Using GLLB-SC in GPAW, we work through 12 crystals that contain tin, one at a time, in search of a band gap of 4.312 eV within 0.200 eV. Before these calculations, the crystal structures are relaxed with rev-vdW-DF2.

The table below lists the known mean atomic mass of every candidate.

| candidate | mean atomic mass (u) |
|---|---|
| GeSnSeS (P2_1/m) | 76 |
| Ge3SnSe2S2 (Imm2) | 70 |
| Tl2SnTe3 (C2/m) | 152 |
| PtSnSe3S (Pm) | 97 |
| CdSnCl4 (C2/m) | 62 |
| Sn2S3O12 (R-3) | 31 |
| Ge4Sn4Te2Se5S (Pm) | 90 |
| BaSn2PbF8 (C2/m) | 61 |
| ZnSn2F6 (Immm) | 46 |
| SnSe (Pnma) | 99 |
| SnPb2O3 (P2_1/m) | 97 |
| ZnSnO2 (Aem2) | 54 |

Among crystals that contain tin, a higher mean atomic mass mostly goes with a smaller band gap, according to earlier results. The search uses this to pick the next candidate. For the first candidate, Ge3SnSe2S2, the calculation yields 0.530 eV. Since the result is too low, the next candidate has a lower mean atomic mass. We choose Sn2S3O12 (31 u) and obtain 4.396 eV. The value lies within the tolerance, so this is the crystal in question and no further candidates need checking.